# Data for crystals that contain oxygen: locating a given density

This section records a search among 16 crystals that contain oxygen for one with a density of 10.60 g/cm³, with a tolerance of 0.30 g/cm³. Candidates are calculated one after another with PBE using VASP 6.6.1.

The table below gives the known mean atomic mass of each candidate.

```
candidate   structure  mean atomic mass (u)
SnBiO2          P-4m2                  89.9
La2OF2       P6_3/mmc                  66.4
Tb2GeO          I-4m2                 101.6
CaLi2O2         P-4m2                  17.2
LiTa4O         P4/mmm                 124.5
Pb3O            Fm-3m                 159.4
Be2Cd2O        P4/mmm                  51.8
MnCuO2           C2/m                  37.6
MgO            P6_222                  20.2
InO2           P4/mmm                  48.9
Hf2SiOF2       P4/mmm                  73.2
Bi3O       Cu3Au type                 160.7
MgH2O2          P-3m1                  11.7
Na4AlO            P-1                  22.5
Pb3O            Im-3m                 159.4
Zn3O4          P6/mmm                  37.2
```

Earlier results for crystals that contain oxygen show that those with a higher mean atomic mass mostly have a higher density. This trend, which holds for crystals that contain oxygen, guides the choice of candidates.

Beginning with Zn3O4, the result is 5.29 g/cm³.

The value is too low. A crystal with a higher mean atomic mass is taken next, LiTa4O (124.5 u), and gives 9.78 g/cm³.

The result is below the target, which points to a crystal with a higher mean atomic mass. Pb3O (Fm-3m), whose mean atomic mass is 159.4 u, gives 10.75 g/cm³.

The search therefore ends here, after three runs, with this crystal as the answer.